Finding the biaxial strain in the (0001) plane that gives TiSiC2 (P3m1) a chosen minimum direct gap

For TiSiC2 (P3m1), we look for the biaxial strain in the (0001) plane at which the minimum direct gap equals 0.752 eV within 0.007 eV. Each run uses PBEsol in GPAW. We can run the calculation only at -0.8, 0, +0.8 and +1.6 %.

A first calculation at 0 % returns 0.700 eV.

The value falls short of the target, and one point alone gives no direction. We therefore run at +0.8 % and find 0.749 eV. At +0.8 % the result, 0.749 eV, matches 0.752 eV within the tolerance. This ends the search.